### Determination of the share of Se replaced by S at which ZrSn3Se8 (P-3m1) attains a specified volume per atom

A value of the share of Se replaced by S is sought for which ZrSn3Se8 (P-3m1) has a volume per atom of 22.36 Å³, within 0.10 Å³. The volume per atom is calculated with PBE+D3(BJ) using GPAW 26.7.0. Only the settings 0, 12.5, 62.5, 75 and 100 % can be used for runs.

The first run, at 0 %, gives 25.23 Å³. At the outermost setting used in the first run, the value came out too high, which leaves only the settings on one side. Of these, 62.5 % is taken next and gives 23.54 Å³. The change was in the right direction but too small. A run further on, at 75 %, gives 23.10 Å³. A linear estimate from the last two results places the target near 96 %. The closest setting available is 100 %, which yields 22.35 Å³. The result agrees with the target, 22.36 Å³, to within the tolerance. The search is therefore stopped.